## Finding the pressure that gives ScTaO4 (P-4m2) its wanted lattice parameter c

At which pressure does the lattice parameter c of ScTaO4 (P-4m2) reach 4.997 Å, within 0.005 Å? Calculations with LDA in VASP answer this. Only the settings 0, 2.5, 5, 7.5 and 10 GPa are available for a run, and the search stays within them.

The first run, at 0 GPa, gives 5.078 Å. At this point the value is too high. The next run uses 2.5 GPa, because pressure usually shortens the lattice parameters, and it gives 5.049 Å. A linear estimate gives about 7.0 GPa. Since 7.5 GPa is the nearest available setting, we run it and get 4.998 Å. This meets the target of 4.997 Å within the tolerance, after three runs in total.

We now gather the runs described so far into one table, keeping the order in which they are carried out.

```
pressure (GPa),c (Å)
0,5.078
2.5,5.049
7.5,4.998
```